### Searching crystals of space group P-6m2 for a given density of states near the Fermi level

I wanted one of 11 crystals of space group P-6m2 with a density of states near the Fermi level of 0.49 states/eV per atom, within 0.04 states/eV per atom. The candidates were calculated one by one with PBEsol in SIESTA 5.4.2.

The table below lists the mean nearest-neighbour distance of each candidate, as known from earlier calculations.

```json
[
  {"candidate": "Ge3Pb", "mean nearest-neighbour distance (Å)": 2.54},
  {"candidate": "LiMg2", "mean nearest-neighbour distance (Å)": 3.06},
  {"candidate": "CoBC", "mean nearest-neighbour distance (Å)": 1.84},
  {"candidate": "Cs2TiPCl", "mean nearest-neighbour distance (Å)": 2.99},
  {"candidate": "Ni4Si3Ge3", "mean nearest-neighbour distance (Å)": 2.36},
  {"candidate": "BaAlGe", "mean nearest-neighbour distance (Å)": 2.87},
  {"candidate": "BaLu2Hf", "mean nearest-neighbour distance (Å)": 3.23},
  {"candidate": "BaLu2Ta", "mean nearest-neighbour distance (Å)": 3.12},
  {"candidate": "ZrHfC2", "mean nearest-neighbour distance (Å)": 2.31},
  {"candidate": "In6SiS", "mean nearest-neighbour distance (Å)": 2.70},
  {"candidate": "TaVN2", "mean nearest-neighbour distance (Å)": 2.12}
]
```

Among crystals of space group P-6m2, the earlier data show mean nearest-neighbour distance and density of states near the Fermi level mostly rising together: a larger mean nearest-neighbour distance usually means a higher density of states near the Fermi level. The choice of candidates follows that.

BaLu2Hf comes first, at 1.03 states/eV per atom. Too high. Moving to a smaller mean nearest-neighbour distance, the next candidate is Ge3Pb (2.54 Å), which gives 0.15 states/eV per atom. Going by a straight line through the last two results, the target sits at roughly 2.81 Å in mean nearest-neighbour distance. Next is BaAlGe (2.87 Å), the closest match left, at 0.54 states/eV per atom. A straight-line fit to the last two points suggests a mean nearest-neighbour distance of about 2.83 Å. That makes In6SiS (2.70 Å) the best remaining pick, and it comes out at 0.39 states/eV per atom. After four runs, I have to report that the search came up empty. The results and the search rule both point to a mean nearest-neighbour distance somewhere between 2.70 Å and 2.87 Å, and there's no untried candidate in that interval. BaAlGe's value of 0.54 states/eV per atom was the nearest we got.